Goal of this workflow: a mean nearest-neighbour distance of 2.4194 Å (within 0.0020 Å) for Nb3MoS8 (Cm), reached by adjusting the biaxial strain in the (100) plane. Each run is a PBE+D3(BJ) calculation in GPAW 26.7.0. You can choose from -2.4, -1.2, 0, +1.2 and +2.4 %. Other settings cannot be run.

Our first setting is 0 %, which gives 2.4351 Å.

Running -2.4 % next gives 2.4205 Å. This setting was chosen because the value was too high and stretching a crystal usually moves its atoms apart.

This meets the target within the tolerance. The search took two runs in total.